Finding the biaxial strain in the (0001) plane at which VC (WC type) reaches a given maximum atomic spin moment

Using WC in SIESTA 5.4.2, we search for the biaxial strain in the (0001) plane at which the maximum atomic spin moment of VC (WC type) lies within 0.009 μB of 0.542 μB. In this exercise the calculations can be carried out only at the settings -2, -1, 0, +1 and +2 %, so the answer must be chosen from among these values.

We begin at 0 % and obtain 0.605 μB.
The value is above the target. Since one run alone does not show the direction, we try +1 % next and obtain 0.629 μB.
If the last two results are joined by a straight line, the target falls at about -2.6 %. We calculate at -2 %, the available setting nearest to it, and get 0.523 μB.
Drawing a straight line through the last two results, we expect the target near -1.5 %. We therefore run at -1 %, the closest setting available, and obtain 0.566 μB.
No available setting meets the tolerance. The target of 0.542 μB lies between the results for the neighbouring settings -2 % and -1 %, but both miss it by too much. Of the two, -2 % comes closest, giving 0.523 μB, and a straight-line interpolation between them places the target at about -1.6 %.